Which of 8 crystals of three elements has a band gap of 2.40 eV, within 0.10 eV? The band gap is calculated with LDA in the unnamed code, one candidate at a time.

For each candidate, the mean atomic mass is known in advance. The table lists it.

\begin{tabular}{lr}
\hline
candidate & mean atomic mass (u) \\
\hline
K2PtCl6 (Fm-3m) & 54 \\
CaC4O4 (I4\_1/amd) & 17 \\
Al3InN4 (Cm) & 31 \\
LiTaO3 (P4/mbm) & 47 \\
Y2CF2 (P-3m1) & 46 \\
GaIn15O24 (R-3) & 54 \\
Hf2N2O (P2\_1/m) & 80 \\
LiGaO2 (R-3m) & 27 \\
\hline
\end{tabular}

Among crystals of three elements, a higher mean atomic mass has mostly gone with a smaller band gap in earlier results. The search uses this as a guide.

The first candidate is GaIn15O24. Its band gap comes out as 1.22 eV. Too low. A crystal with a lower mean atomic mass is chosen, LiGaO2 (27 u), and gives 4.35 eV. A straight line through the two latest results gives a mean atomic mass of about 44 u. Y2CF2 comes nearest with 46 u, and its result is 1.06 eV. A straight line through the last two results puts the target at a mean atomic mass of about 38 u. Of the remaining candidates, Al3InN4 comes nearest (31 u) and gives 2.41 eV. This matches 2.40 eV within the tolerance. The search ends here.